### Screening of crystals with the wurtzite structure for a given lattice parameter c

From a set of 16 crystals with the wurtzite structure, a crystal with a lattice parameter c of 7.517 Å, within 0.100 Å, is to be found. For this, PBEsol calculations in VASP are carried out on one candidate after another.

For all candidates, the mean atomic mass is available beforehand, as listed below.

| candidate | mean atomic mass (u) |
|---|---|
| NbN | 53.5 |
| AuCl | 116.2 |
| CuO | 39.8 |
| PtGe | 133.9 |
| LuS | 103.5 |
| GeSe | 75.8 |
| TaN | 97.5 |
| TaP | 106.0 |
| WN | 98.9 |
| TaAs | 127.9 |
| ZnTe | 96.5 |
| LuSe | 127.0 |
| NiSe | 68.8 |
| HgTe | 164.1 |
| BiP | 120.0 |
| GaBi | 139.4 |

Among crystals with the wurtzite structure, earlier results indicate that a higher mean atomic mass mostly goes with a larger lattice parameter c. The search uses this as a guide. For ZnTe, the first candidate, the result is 7.046 Å. Because the result lies below the target, the choice falls on a crystal with a higher mean atomic mass, namely TaP (106.0 u). The calculated value is 7.789 Å. On a linear estimate from the last two results, the target corresponds to a mean atomic mass of about 102.5 u. The nearest remaining candidate is LuS, with 103.5 u. It gives 7.614 Å. With this result inside the tolerance, the search identifies this crystal as the one sought.